Search over strain along [010] under uniaxial stress for the volume per atom of Mg5Zn2O7 (C2/m)

The aim was a volume per atom of 9.619 Å³ for Mg5Zn2O7 (C2/m), with a tolerance of 0.010 Å³, reached by varying the strain along [010] under uniaxial stress. All runs were done in the unnamed plane-wave code at the r2SCAN level. Runs were available for 0, +1.5, +3 and +4.5 %, and only for these.

A first run was made at 0 %. It gave 9.418 Å³. It is known that stretching a crystal usually gives it more volume. With the value too low, +1.5 % was chosen next and gave 9.482 Å³. A straight line through the last two runs reached the target at about +4.7 %. The nearest available setting was +4.5 %, which gave 9.622 Å³. The search ended here, since the result was within the tolerance.